**Reaching a target mean nearest-neighbour distance in Mg3Zn2O5 (I4/mmm) by varying the pressure**

Goal: a mean nearest-neighbour distance of 2.0869 Å for Mg3Zn2O5 (I4/mmm), within 0.0030 Å, by choosing the pressure. Method: rigid-ion Morse, run in LAMMPS. Only the settings 0, 5, 10 and 20 GPa are open to us.

The starting point is 10 GPa. There the value is 2.0568 Å. At this point the value is too low. A known fact helps here: pressure usually brings the atoms closer together. It points the search toward 0 GPa. The value for 0 GPa is 2.0884 Å. This meets the target within the tolerance. The search took two runs. An interpolation between runs places exactly 2.0869 Å at about 0.47 GPa.